Reaching a chosen volume per atom in NaTiBrN (R3m) by adjusting the biaxial strain in the (11-20) plane

Using VASP at the PBEsol level, we search for the biaxial strain in the (11-20) plane that brings the volume per atom of NaTiBrN (R3m) to 16.032 Å³ within 0.040 Å³. Within this study, simulations are restricted to -1, 0, +1 and +2 %.

The first run, at 0 %, gives 15.803 Å³. Because stretching a crystal usually gives it more volume, a result that is too low points to +2 % as the next setting. This run gives 16.319 Å³. The linear estimate from the last two runs is about +0.9 %. At +1 %, nearest to it, the result is 16.056 Å³. This lies within the tolerance of the target, so the search ends after three runs.